**Setting the mean nearest-neighbour distance of Mo2SeS3 (single layer): a search over share of Mo replaced by Nb**

Calculations with PBEsol in GPAW determine the share of Mo replaced by Nb at which Mo2SeS3 (single layer) has a mean nearest-neighbour distance of 2.48 Å, to within 0.01 Å. Runs are available only at 0, 25, 50, 75 and 100 %.

Starting at 50 %, the calculation gives 2.43 Å. Too low. With one run the direction is unknown, so a second run is made at 100 %: 2.48 Å. The target is 2.48 Å, and this result is within tolerance. The search ends after two runs.